The aim is to find the pressure at which the lattice parameter c of TiMo (Cmmm) reaches 4.259 Å, within 0.006 Å. Calculations with PBE in VASP 6.6.1 are used to answer this. Calculations are available only at 0, 4, 8, 12 and 16 GPa, so the question can be answered only for these settings.

At 4 GPa, the initial calculation yields 4.274 Å. It is known that pressure usually shortens the lattice parameters. With the current value too high, the search therefore continues at 8 GPa, where the result is 4.246 Å. The target 4.259 Å falls between the results for 4 GPa and 8 GPa, which are adjacent settings. Both miss the tolerance. Closest: 8 GPa, at 4.246 Å. A straight line between the two results crosses the target near 6.1 GPa.